Target: a mean nearest-neighbour distance of 2.6009 Å for Ga4InSb3As2 (R3m), within 0.0010 Å. Setting varied: biaxial strain in the (0001) plane. Method: PET-OMat-S in UPET 0.3.1. The data set covers 0, +1, +2 and +3 % and no other settings.

The search begins at 0 %, with a result of 2.5904 Å.

So far the result is too low. We know that stretching a crystal usually moves its atoms apart. This points to +1 %, which gives 2.6014 Å.

This meets the target of 2.6009 Å. The setting is +1 %, with 2.6014 Å. The search took two runs.